Here is how I searched 13 films with (001) faces for a net spin moment per atom of 1.209 μB, within 0.070 μB. The runs used PBEsol in the unnamed plane-wave code, one candidate at a time. Below is what earlier calculations give for the density of states near the Fermi level of each candidate.

| candidate | crystal structure | film | DOS within 0.2 eV of the Fermi level (states/eV per atom) |
|---|---|---|---|
| Mn2Fe3(001) | – | 13 Å, Mn at the surface | 1.143 |
| Ti2CrN3(001) | Immm | 17.5 Å | 0.377 |
| LiCu2F5(001) | Cmcm | 9.7 Å | 0.260 |
| Co3Ni(001) | – | 14 Å, Ni at the surface | 1.209 |
| Fe(001) | bcc | 8.5 Å | 1.438 |
| Co(001) | fcc | 3.5 Å | 1.234 |
| Fe2MoB4(001) | Immm | 12.5 Å | 0.507 |
| Fe2Ag3(001) | – | 10 Å, Fe at the surface | 1.134 |
| MnGaFeAs(001) | P2_1 | 4.7 Å | 0.567 |
| MnCoMoB4(001) | – | 12 Å, Mn at the surface | 0.419 |
| CoRuSi2(001) | P2_1 | 13.7 Å | 0.519 |
| MnSi(001) | P2_13 | 11.2 Å | 0.588 |
| Sr2FeO3(001) | Immm | 12.4 Å | 0.463 |

I chose by density of states near the Fermi level. In earlier results for films with (001) faces, crystals with a higher density of states near the Fermi level mostly have a larger net spin moment per atom. The first run was for Sr2FeO3(001). It gave a net spin moment per atom of 0.445 μB. That falls short. A crystal with a higher density of states near the Fermi level should help, so I ran MnSi(001), whose density of states near the Fermi level is 0.588 states/eV per atom. It gave 0.705 μB. The result was below the target. So I went to a higher density of states near the Fermi level and chose Fe2Ag3(001) (1.134 states/eV per atom). That gave 1.223 μB. That matches 1.209 μB within the tolerance. This is the one. It took three runs.